# Finding the share of Zn replaced by Mg that gives Zn3CdSe4 (P-43m) the wanted band gap

At which share of Zn replaced by Mg does the band gap of Zn3CdSe4 (P-43m) reach 1.2 eV, within 0.1 eV? I ran PBEsol+D3(BJ) calculations in Quantum ESPRESSO to find out. All structures come from an earlier relaxation with PBE. The runs are limited to the following settings: 0, 33.3, 66.7 and 100 %.

Starting point 100 %, result 1.8 eV. First run: an extreme setting, and the value is too high. There is nothing further out in that direction, so the search moves the other way. 66.7 % gives 1.4 eV. Still short of the target in the right direction, so I continued to 33.3 % and got 1.1 eV. Close enough to the target of 1.2 eV. Done after three runs.